Finding one of the crystals of space group I-4m2 with the wanted phonon-limited hole mobility at 300 K

Which of 12 crystals of space group I-4m2 has a phonon-limited hole mobility at 300 K of 261 cm²/(V s), within 20 cm²/(V s)? To answer this, we calculated the phonon-limited hole mobility at 300 K of the candidates one at a time, with r2SCAN in VASP. The mobility also draws on other calculations: HSE06 bands from VASP, and GGA electron–phonon couplings from Quantum ESPRESSO. The table below lists the effective hole mass of the candidates, taken from calculations carried out earlier.

```
candidate,hole mass (mₑ)
In3AsP2,0.12
AlGa2As3,0.17
Al2GaSb3,0.15
Al3AsP2,0.33
Al2InAsP2,0.28
Al2GaBiAs2,0.12
Al2GaAsP2,0.28
Ga3AsP2,0.19
Zn2BeSeS2,0.41
Al2GaAs2P,0.25
AlIn2AsP2,0.21
MgZn2SeS2,0.48
```

Among crystals of space group I-4m2, a larger effective hole mass has generally gone together with a lower phonon-limited hole mobility at 300 K in earlier results, so the search was steered accordingly.

Our starting point was Zn2BeSeS2, for which the calculation gave 87 cm²/(V s). Since the value lay below the target, the next candidate was Al2InAsP2, which has a smaller effective hole mass of 0.28 mₑ, and its calculation returned 221 cm²/(V s). Drawing a straight line through the two most recent results points to an effective hole mass of roughly 0.24 mₑ. Among the candidates left, Al2GaAs2P lies closest, at 0.25 mₑ, and its calculation returned 254 cm²/(V s). The search therefore stopped with this crystal as the one being looked for.